The question is which of 13 crystals that contain strontium has a shear modulus equal to 114.5 GPa to within 1.0 GPa. Candidates are calculated one after another with PET-MAD-S 1.6, using UPET.

Table: mean nearest-neighbour distance of each candidate, taken from earlier calculations.

```
candidate  structure  mean nearest-neighbour distance (Å)
Sr2PH         P4/mmm                               2.6705
SrCaH4        Pmc2_1                               2.3498
SrZnNF        P4/nmm                               2.2742
BaSrTi2O6      Fm-3m                               2.1401
SrCa2F6       I4/mmm                               2.3926
Sr3BiN         Pm-3m                               2.8267
Sr2ZrAs4C       C2/m                               2.7617
KSr2AsCl2      P-6m2                               3.1316
SrAl2Ga2        Imm2                               2.7435
SrCaPBr       P4/mmm                               2.9430
Sr4H3F5        P-43m                               2.5059
SrPbCl4         R-3m                               3.0285
SrLa            R-3m                               3.8789
```

In earlier results for crystals that contain strontium, crystals with a larger mean nearest-neighbour distance mostly had a lower shear modulus, and this is used to direct the search. Starting with SrCaPBr, the calculation yields a shear modulus of 33.7 GPa. Below target. Selecting a smaller mean nearest-neighbour distance: BaSrTi2O6, mean nearest-neighbour distance 2.1401 Å, result 114.4 GPa. The value lies within the tolerance around the target of 114.5 GPa, so this crystal is the one sought.